## How to find the share of Co replaced by Ru that gives Co3Ni2Si10 (Immm) a wanted formation energy

Here we search for the share of Co replaced by Ru that gives Co3Ni2Si10 (Immm) a formation energy of -0.4593 eV/atom, with a tolerance of 0.0060 eV/atom, by running PBE calculations in VASP. Runs are available at 0, 33.3, 66.7 and 100 % and at no other settings.

Starting at 100 %, the calculation returns -0.3318 eV/atom. The value from the first run, made at the end of the range, is too high. The remaining settings all lie on one side, so 33.3 % comes next. It yields -0.4098 eV/atom. The last step went the right way but not far enough, so we go further, to 0 %. This gives -0.4561 eV/atom. This result is close enough to the target, so the search stops after three runs.